The aim is to find the isotropic strain at which SnTe (rock salt) has a shortest interatomic distance of 3.268 Å within 0.003 Å, using PBE calculations in the unnamed plane-wave code. Runs are available only at 0, +1.49, +1.72 and +2.01 %.

Run 1 at 0 %: 3.205 Å. The current value is too low, and stretching the lattice lengthens the bonds. This points to +1.72 % as the next setting. It gives 3.260 Å. The last two results, joined by a straight line, point to about +1.97 %. We run the nearest available setting, +2.01 %, and obtain 3.269 Å. The value falls inside the tolerance, and the search ends here.